The band gap of Si3N4 (I-43d) is to reach 2.9 eV, within 0.1 eV, by a suitable choice of share of Si replaced by Ge. Calculations with PBEsol in VASP find it. Only the settings 0, 16.7, 50, 83.3 and 100 % can be used for runs.

The first run, at 16.7 %, gives 3.6 eV.
This is too high, and one run cannot show which way to go, so a second run is made at 83.3 %. It gives 2.2 eV.
A straight line through the last two runs reaches the target at about 50 %. The nearest available setting is 50 %, which gives 2.9 eV.
This lies within the tolerance, so the search ends after three runs.